Picking one of the crystals that contain titanium by its volume per atom

Among 8 crystals that contain titanium, find one with a volume per atom of 16.3 Å³ (tolerance 0.2 Å³). Calculations: MACE-MPA-0 in MACE, one candidate per run.

The table gives the mean atomic mass, known beforehand for all candidates.

| candidate | structure | mean atomic mass (u) |
|---|---|---|
| TiCu2SnO6 | R3 | 39.0 |
| HfTiTaO6 | Imm2 | 55.9 |
| Ti2Co | antifluorite | 51.6 |
| BaLaTiFeO6 | F-43m | 47.6 |
| TiPd | CsCl type | 77.1 |
| TiRu2W | P4/mmm | 108.5 |
| Zr2TiNbO8 | C2/m | 37.6 |
| BaCaHfTiO6 | I-4 | 50.0 |

Earlier results for crystals that contain titanium show that a higher mean atomic mass mostly goes with a larger volume per atom, which guides the choice here.

The first candidate is Zr2TiNbO8, with a volume per atom of 12.4 Å³. As the value fell short of the target, TiPd, whose mean atomic mass is higher at 77.1 u, was calculated next and gave 16.2 Å³. This crystal fits, so the search stops.